# Reaching a target change in volume per atom in Sn2Se3S (P3m1) by varying the pressure

Which pressure gives Sn2Se3S (P3m1) a change in volume per atom of -4.47 %, within 0.50 %? We find out by calculation with SevenNet-0+D3(BJ) in SevenNet. Only the settings 1.5, 3, 4.5 and 6 GPa are open to us.

First run: at 4.5 GPa, the result is -7.62 %. We are below the target. To learn the direction, a second run is needed. At 1.5 GPa it gives -3.29 %. A linear estimate from the last two runs points to about 2.3 GPa. The closest setting we can use is 3 GPa. The result there is -5.78 %. 1.5 GPa and 3 GPa are neighbouring settings. The target of -4.47 % lies between their results. Neither result is within the tolerance. The closest run is 1.5 GPa, at -3.29 %. A straight line between the two results reaches the target at about 2.2 GPa.